## Finding the biaxial strain in the (100) plane that gives NbGaPb2O6 (P4/mmm) the band gap I want

The question is at which biaxial strain in the (100) plane the band gap of NbGaPb2O6 (P4/mmm) reaches 1.07 eV, within 0.01 eV, and PBE calculations in SIESTA are used to find it. These calculations start from structures that had already been relaxed with PBEsol. The choice is restricted to -0.5, 0, +0.5 and +1 %, since those are the only settings at which runs can be made.

The first run, at 0 %, gives 1.10 eV.

That is too high, and since a single run does not show which way to go, a second run was made at +1 %, giving 1.19 eV.

A straight line through the last two runs reaches the target at about −0.33 %. The nearest available setting is −0.5 %, which gives 1.05 eV.

Since −0.5 % and 0 % are neighbours and their results fall on either side of 1.07 eV, there is no setting left between them to try. Neither is within the tolerance, so the best we can report is −0.5 % with 1.05 eV, along with a linear estimate of about −0.30 % for where the target would be reached.